For NbMoN2 (P-6m2), the pressure giving a density of 9.02 g/cm³ (within 0.01 g/cm³) is determined by a series of PBEsol runs in VASP. No settings other than 0, 2.5, 5, 7.5 and 10 GPa were considered in the runs.

A first run at 2.5 GPa gives 8.91 g/cm³. It is known that pressure raises the density. As the current value is too low, 5 GPa is run next and gives 8.97 g/cm³. From the last two runs, a straight line suggests about 7.1 GPa. The closest setting available is 7.5 GPa, which yields 9.03 g/cm³. The target of 9.02 g/cm³ is met within the tolerance, and the search is stopped.